Finding the share of Ti replaced by Hf that gives TiB2 (P6/mmm) the wanted entropy at 298 K

We seek the share of Ti replaced by Hf at which TiB2 (P6/mmm) attains an entropy at 298 K of 10.99 J/(K·mol of atoms) to within 0.30 J/(K·mol of atoms), determining it through PET-OMAD-S calculations in UPET. Because runs can be performed only at 0, 25, 50, 75 and 100 %, the discussion that follows is confined to these settings.

A calculation at 50 % provides the starting value of 12.31 J/(K·mol of atoms).

The result exceeds the target, but one run alone does not reveal which way to move, so a further calculation at 75 % follows and gives 13.82 J/(K·mol of atoms).

Linear estimation from the two most recent results places the target near 28 %. The closest setting on offer is 25 %, where the result is 10.87 J/(K·mol of atoms).

This value is within the tolerance of the target, so no further runs were needed, and the search was complete after three runs.

The following table gathers all of the runs just described, kept in their original sequence.

```
share replaced (%)  entropy at 298 K (J/(K·mol of atoms))
50                                                  12.31
75                                                  13.82
25                                                  10.87
```